Goal: an in-plane stress of 2.1 GPa ± 0.4 GPa for TiMo3Te5Se3 (P3m1), by varying the biaxial strain in the (0001) plane. Calculations: rev-vdW-DF2, VASP 6.6.1. Runs are possible only at -3, -1.5, +1.5 and +3 %.

The run at +3 % comes out at 4.2 GPa. So far the value is too high, and more stretching needs more tensile stress. This points to −1.5 %, giving −2.3 GPa. A straight line through the last two runs reaches the target near +1.5 %. The nearest available setting, +1.5 %, gives 2.2 GPa. This lies within the tolerance. Done after three runs.